Finding the biaxial strain in the (11-20) plane that sets the mean nearest-neighbour distance of TiSn3S8 (R-3m)

At what biaxial strain in the (11-20) plane does the mean nearest-neighbour distance of TiSn3S8 (R-3m) reach 2.5077 Å, to within 0.0010 Å? We answer this with calculations using MACE-MPA-0 in MACE. We are restricted to the settings -2, -1, 0, +1 and +2 %, since runs are possible at these and at no others.

Starting at 0 %, the result is 2.5166 Å.
As the current value is too high and stretching a crystal usually moves its atoms apart, the search moves to −2 %. This gives 2.4999 Å.
A linear estimate from the last two runs puts the target at roughly −1.1 %. The nearest setting we can use is −1 %, and there the result is 2.5081 Å.
That result is close enough to the target of 2.5077 Å, and the search ends after three runs.